We go through 10 crystals of space group Cmmm one at a time, computing the linear thermal expansion coefficient at 300 K with r2SCAN in VASP, until one lands within 0.1 ×10⁻⁶/K of 4.4 ×10⁻⁶/K.

Earlier calculations supply the shear modulus of the candidates. They appear in the following table.

| candidate | shear modulus (GPa) |
|---|---|
| Al3Pt5 | 82.18 |
| WMo | 141.80 |
| Si2GeSnO8 | 159.34 |
| Si2SnPbO8 | 116.92 |
| AlMo | 89.71 |
| Si3GeO8 | 203.76 |
| HfSi2SnO8 | 142.72 |
| NbMo | 71.03 |
| TaMo | 79.30 |
| TiSi3O8 | 186.43 |

For crystals of space group Cmmm, earlier results link a higher shear modulus to a smaller linear thermal expansion coefficient at 300 K in most cases. That guides which candidate comes next.

We begin the search at Si2SnPbO8, which yields 5.0 ×10⁻⁶/K.

We need a lower value and turn to WMo, with a higher shear modulus of 141.80 GPa. It returns 4.7 ×10⁻⁶/K.

The linear estimate from the last two results points to a shear modulus near 166.68 GPa. The closest remaining candidate is Si2GeSnO8, at 159.34 GPa. Result: 4.4 ×10⁻⁶/K.

That settles it. This crystal is the one sought, found after three runs.